# Crystals that contain aluminium: screening by maximum zone-centre phonon frequency without LO shift

Goal: find, among 15 crystals that contain aluminium, a crystal whose maximum zone-centre phonon frequency without LO shift is 330.1 cm⁻¹ within 40.0 cm⁻¹. Calculations use PET-OMAD-S+D3(BJ) in UPET, one candidate at a time. Known mean atomic mass for all candidates:

| candidate | structure | mean atomic mass (u) |
|---|---|---|
| Sc2Al3GaN6 | Amm2 | 27 |
| NaAlSi2N4 | I-4 | 20 |
| Al3SbAsP | Imm2 | 51 |
| AlInO3 | R3m | 38 |
| Al2GaP2N | P3m1 | 33 |
| Al3AsPN | P3m1 | 33 |
| Sc3AlN4 | P4/mmm | 27 |
| AlB5P3N3 | Cm | 18 |
| Sc2AlGaN4 | Cm | 30 |
| ScAl4GaN6 | Cm | 26 |
| Al4GaP5 | Imm2 | 33 |
| Sc2Al3InN6 | Amm2 | 31 |
| AlIn2B3N6 | P-6 | 31 |
| Al2GaIn2N5 | R3m | 42 |
| AlGa4Sb5 | R3m | 91 |

For crystals that contain aluminium, past results show a higher mean atomic mass usually together with a lower maximum zone-centre phonon frequency without LO shift. Candidates are picked accordingly. ScAl4GaN6 is calculated first and gives 792.2 cm⁻¹. With the value too high, Al3SbAsP comes next for its higher mean atomic mass of 51 u, and it gives 408.0 cm⁻¹. Above target, so the next pick is AlGa4Sb5, whose mean atomic mass, 91 u, is higher. Result: 331.8 cm⁻¹. Close enough to 330.1 cm⁻¹. This crystal is the one, found after three runs.